The aim is to find the biaxial strain in the (001) plane at which the volume per atom of MnS (rock salt) reaches 16.4 Å³, within 0.1 Å³. Calculations with PBE in Quantum ESPRESSO answer this. Runs were possible only at the settings -2.4, -1.2, 0, +1.2 and +2.4 %.

The starting point is 0 %. It gives 16.6 Å³. The value obtained so far is too high. Since stretching a crystal usually gives it more volume, the search moves to -1.2 %. This run gives 16.3 Å³. The result falls within the tolerance. In total, the search took two runs. The exact target of 16.4 Å³ would lie at roughly -0.80 %, by interpolation between the runs.